The biaxial strain in the (111) plane that gives MgAg (CsCl type) a chosen Fermi velocity

For MgAg (CsCl type), the Fermi velocity depends on biaxial strain in the (111) plane. The aim is a value of 12.890 ×10⁵ m/s, within 0.005 ×10⁵ m/s. The calculations are done with PBEsol in VASP. The settings at which a calculation may be performed are restricted to -1.5, -0.75, 0, +0.75 and +1.5 %.

Start at +0.75 %. The result is 12.834 ×10⁵ m/s.

The value is below the target. The direction is not yet known. A second run at +1.5 % gives 12.800 ×10⁵ m/s.

A linear estimate puts the target near -0.49 %. The nearest setting available is -0.75 %. There the result is 12.888 ×10⁵ m/s.

This result is within the tolerance. In total the search used three runs.

The table below lists every run. The runs appear in the order in which they were made.

| strain (%) | mean Fermi velocity (×10⁵ m/s) |
|---|---|
| 0.75 | 12.834 |
| 1.5 | 12.800 |
| -0.75 | 12.888 |